For VGeSnC (R3m), the Fermi velocity depends on pressure. Which value gives 5.294 ×10⁵ m/s, within 0.010 ×10⁵ m/s? rev-vdW-DF2 calculations in VASP decide. Each run must use one of the listed settings. These are 0, 2, 4 and 8 GPa.

First try: 0 GPa. This gives 5.042 ×10⁵ m/s. Because the first run sat at the end of the range and came out too low, only one side can be searched. 4 GPa is tried next. It yields 5.140 ×10⁵ m/s. Next comes a linear estimate. The last two runs point to about 10.3 GPa. At 8 GPa, the closest setting, the result is 5.289 ×10⁵ m/s. The search ends at 8 GPa. Its value of 5.289 ×10⁵ m/s lies within the tolerance. Total: three runs.

All runs so far appear in the next table. They are given in the order in which they were made.

| pressure (GPa) | mean Fermi velocity (×10⁵ m/s) |
|---|---|
| 0 | 5.042 |
| 4 | 5.140 |
| 8 | 5.289 |